The question was which of 9 crystals with the rock-salt structure had a transverse speed of sound of 7.2 km/s, within 0.1 km/s. We calculated the transverse speed of sound one candidate at a time, with PBEsol in GPAW.

The table below gave the mean nearest-neighbour distance for every candidate, taken from earlier calculations.

```
candidate  mean nearest-neighbour distance (Å)
SrS                                      2.991
YP                                       2.800
BaS                                      3.175
ScC                                      2.317
SiC                                      2.022
AgI                                      2.999
KH                                       2.786
MgS                                      2.590
CaS                                      2.820
```

We relied on a trend from earlier results for crystals with the rock-salt structure: a larger mean nearest-neighbour distance mostly came with a lower transverse speed of sound.

1. First up was YP. Its transverse speed of sound was 3.7 km/s.
2. Since the result was below the target, we moved to a smaller mean nearest-neighbour distance and took SiC (2.022 Å), which gave 7.2 km/s.

So this was the crystal we had been looking for.